We have 12 films that contain boron and want one whose electron affinity is 3.123 eV, plus or minus 0.070 eV. One candidate at a time, we calculate it with PBEsol in Quantum ESPRESSO. The table below lists the mean nearest-neighbour distance for every candidate, taken from earlier calculations.

| candidate | crystal structure | film | mean nearest-neighbour distance (Å) |
|---|---|---|---|
| AlGaB2N4(11-20) | P3m1 | 4.3 Å | 1.5793 |
| AlGa2B3N6(010) | Cm | 4.3 Å | 1.5809 |
| Al2B2PN3(010) | Cm | 5.4 Å | 1.5561 |
| AlGaBP3(010) | Imm2 | 3.6 Å | 2.1008 |
| B2PN(11-20) | P3m1 | 8.6 Å | 1.6269 |
| LiBO2(010) | P2_1/c | 8.7 Å | 1.4864 |
| Al2B3As5(11-20) | R3m | 7.2 Å | 2.1212 |
| AlBPN(11-20) | P3m1 | 6.3 Å | 1.6917 |
| B3Sb2As(100) | Imm2 | 7.2 Å | 2.1012 |
| Ga5B2N7(110) | – | 11 Å, B at the surface | 1.7705 |
| InBP2(11-20) | R3m | 5.4 Å | 2.0711 |
| BP(110) | zinc blende | 19.2 Å | 1.9405 |

Among films that contain boron, a larger mean nearest-neighbour distance has mostly gone with a larger electron affinity in earlier results, so we can use the mean nearest-neighbour distance as a guide.

Let's begin with BP(110). Its electron affinity is 5.200 eV. The result is above the target, so we pick a crystal with a smaller mean nearest-neighbour distance, namely LiBO2(010) at 1.4864 Å, and get 1.134 eV. The linear estimate says a mean nearest-neighbour distance of about 1.7085 Å. The best match left is AlBPN(11-20), with 1.6917 Å, and it comes out at 3.490 eV. Fitting a straight line through the last two results gives a mean nearest-neighbour distance near 1.6597 Å. We pick B2PN(11-20), at 1.6269 Å, the nearest one left, and get 3.975 eV. The rule of thumb doesn't hold for B2PN(11-20): the result got further from the target, so other things matter besides the mean nearest-neighbour distance. We're over the target, so the next candidate should have a smaller mean nearest-neighbour distance. Al2B2PN3(010) has 1.5561 Å, and it comes out at 3.093 eV. So this crystal is the match, and the search ends after five runs.